**In6Se5S (single layer): biaxial strain in its plane required for a target film height**

The task is to find the biaxial strain in its plane that brings the film height of In6Se5S (single layer) to 5.42 Å, within 0.01 Å, with r2SCAN calculations in VASP 6.6.1. Runs could be performed at -1, 0, +1 and +2 % and at no other settings.

The search starts at 0 %, which gives 5.38 Å. The value falls short of the target, and the way to go is not yet known. A run at +2 % gives 5.29 Å. By a linear estimate from the last two runs, the target lies at about −0.9 %. The nearest setting, −1 %, yields 5.42 Å. The result meets the target of 5.42 Å within the tolerance, so the search stops here.